Search among crystals that contain zirconium for a crystal with a given formation energy

Calculations with PBEsol in GPAW were run on one candidate at a time to find which of 10 crystals that contain zirconium had a formation energy of -0.8692 eV/atom, within 0.0700 eV/atom.

Earlier calculations had already given volume per atom for every candidate. These values are listed below.

<table>
<tr><th>candidate</th><th>structure</th><th>volume per atom (Å³)</th></tr>
<tr><td>Zr3SnC4</td><td>P-43m</td><td>16.0</td></tr>
<tr><td>ZrPtSi4</td><td>Amm2</td><td>15.2</td></tr>
<tr><td>ZrSnSe2S2</td><td>Cm</td><td>24.5</td></tr>
<tr><td>ZrHfTiNbO8</td><td>Pmmm</td><td>11.9</td></tr>
<tr><td>Zr2Nb3CN4</td><td>Immm</td><td>11.1</td></tr>
<tr><td>ZrSnPb2O6</td><td>R3m</td><td>14.1</td></tr>
<tr><td>Zr5Sn3</td><td>P6_3/mcm</td><td>22.0</td></tr>
<tr><td>ScZrHf3AlN2</td><td>P3m1</td><td>16.5</td></tr>
<tr><td>ZrSn2PbO6</td><td>Fm-3m</td><td>14.4</td></tr>
<tr><td>Zr3TiSe8</td><td>I-42m</td><td>23.0</td></tr>
</table>

Candidates were picked using a trend seen in earlier results for crystals that contain zirconium, where those with a larger volume per atom mostly showed a higher formation energy. Starting with Zr3TiSe8, the result was -1.0499 eV/atom. To bring the value up toward the target, ZrSnSe2S2 was taken next for its larger volume per atom of 24.5 Å³. The result was -0.8703 eV/atom. This crystal met the tolerance, and the search ended with it. In total, two runs were made.